The target is a mean nearest-neighbour distance of 1.949 Å for IrO2 (rutile), within 0.002 Å. To find the thickness of a film with (101) faces that gives it, runs with MACE-MPA-0 in MACE 0.3.16 were made. For this search, the permitted settings are 5.2, 7.7, 10.3 and 12.9 Å and no others.

Starting at 5.2 Å, the calculation yields 1.915 Å. Because the opening run already used the outermost setting and came out too low, the search could move in one direction only. The next run used 10.3 Å, with the result 1.950 Å. That is close enough to 1.949 Å, so the search stops after two runs.